The thickness of a film with (10-10) faces that gives InP (wurtzite) a chosen band gap

This search looks for the thickness of a film with (10-10) faces that brings the band gap of InP (wurtzite) to 0.97 eV. A deviation of up to 0.04 eV is accepted. All runs use PBE in GPAW 26.7.0. Calculations could be carried out at 3.6, 7.3, 10.9 and 14.5 Å and at no other settings.

The first run, at 14.5 Å, gives 0.86 eV.

Since the first setting lies at one end of the range, a result that is too low leaves only one side open. The search moves to 10.9 Å. This run gives 0.98 eV.

The tolerance is met, and the search stops after two runs.